We ask at which biaxial strain in the (100) plane the volume per atom of ZnSiO3 (Imm2) reaches 8.849 Å³, within 0.030 Å³. We answer this with MACE-MPA-0 calculations in MACE. Calculations are available only at -2.4, -1.2, 0, +1.2 and +2.4 %.

The first run, at +2.4 %, gives 9.514 Å³. The current result is too high. It is known that stretching a crystal usually gives it more volume. This points to +1.2 %, which yields 9.336 Å³.

Fitting a straight line to the last two points gives roughly -2.1 %. The nearest setting we can use is -2.4 %. It returns 8.842 Å³. This agrees with the target within the tolerance, and the search ends.

A complete list of runs, in order of execution, follows.

| strain (%) | volume per atom (Å³) |
|---|---|
| 2.4 | 9.514 |
| 1.2 | 9.336 |
| -2.4 | 8.842 |